# Search among crystals of space group Imm2 for a crystal with a prescribed band gap

The question addressed was which of 8 crystals of space group Imm2 attains a band gap of 1.4 eV, within 0.1 eV. The band gap was calculated successively for single candidates, using LDA with the unnamed code.

The mean atomic mass, already known for each candidate, is listed in the following table.

```
candidate	mean atomic mass (u)
BeTe	68.3
GaSb	95.7
AlP	29.0
InSb	118.3
Ga2Se3	75.3
HCl	18.2
Ga2S3	47.1
MgS	28.2
```

Earlier results for crystals of space group Imm2 show that those with a higher mean atomic mass mostly have a smaller band gap. This is used to guide the choice of candidates. The first candidate was Ga2Se3, for which a band gap of 0.5 eV was obtained. A result below the target was obtained, so Ga2S3 was selected, having a lower mean atomic mass of 47.1 u. The calculation gave 1.4 eV. This crystal is therefore the one that was sought, and the search is ended.